For YCo5 (P6/mmm), we vary the share of Co replaced by Ir until the density matches 14.327 g/cm³ within 0.500 g/cm³. All runs use PBEsol in GPAW 26.7.0. The available settings are limited to 0, 40, 60, 80 and 100 %.

The first run, at 80 %, gives 15.811 g/cm³. The value exceeds the target. To find the direction, we run a second calculation at 100 %, which gives 17.163 g/cm³. From a straight line through the two most recent runs, the target lies at roughly 58 %. At 60 %, the closest available setting, we find 14.261 g/cm³. This satisfies the tolerance, and the search concludes.